In this example we search for a value of the share of Zr replaced by Hf. At that value, the lattice parameter b of Zr2CN (C2/m) should be 3.2090 Å, give or take 0.0020 Å. We use MACE-MPA-0 in MACE 0.3.16 for every run. Keep in mind that only a few settings are available. They are 0, 33.3, 66.7, 83.3 and 100 %.

The first run is at 0 %. It gives 3.2577 Å.

The first run sat at one end of the range of settings, and its result came out too high. That leaves settings on one side only. The next run, at 66.7 %, gives 3.2193 Å.

A straight line through the two latest points crosses the target at roughly 85 %. So we go to 83.3 %, the nearest setting. This gives 3.2133 Å.

The last two runs define a straight line. That line hits the target near 95 %. We run at 100 %, the nearest setting, and obtain 3.2083 Å.

The result is close enough to the target of 3.2090 Å. We can stop the search now.